Which of 12 crystals that contain gallium has a minimum direct gap of 2.0 eV, within 0.1 eV? The minimum direct gap is calculated with revPBE in Quantum ESPRESSO for one candidate at a time.

Earlier calculations give the volume per atom of each candidate, listed in the following table.

\begin{tabular}{lrr}
\hline
candidate & structure & volume per atom (Å³) \\
\hline
ScGaO3 & R3c & 11.1 \\
LaGaO3 & R-3c & 12.4 \\
ScAl2GaN4 & P-42m & 12.0 \\
Al2GaN3 & P3m1 & 11.2 \\
Al2GaInN4 & P-42m & 12.3 \\
GaN & wurtzite & 11.9 \\
GaN & rock salt & 9.9 \\
GaAlP2 & P3m1 & 21.2 \\
GaBiO3 & R-3c & 12.3 \\
GaP & zinc blende & 21.3 \\
GaP & wurtzite & 21.2 \\
LuGa2InO6 & Cm & 12.6 \\
\hline
\end{tabular}

For crystals that contain gallium, earlier results indicate that the volume per atom and the minimum direct gap mostly move in opposite directions: a larger volume per atom tends to accompany a smaller value of minimum direct gap. The choice of candidates follows this. The search starts with ScGaO3, whose minimum direct gap comes out as 3.6 eV. Because the result is too high, GaP (wurtzite) is calculated next. Its volume per atom of 21.2 Å³ is larger, and it yields 1.3 eV. Because the result is too low, LuGa2InO6 is calculated next. Its volume per atom of 12.6 Å³ is smaller, and it yields 2.0 eV. This is the crystal that was looked for, and the search ends.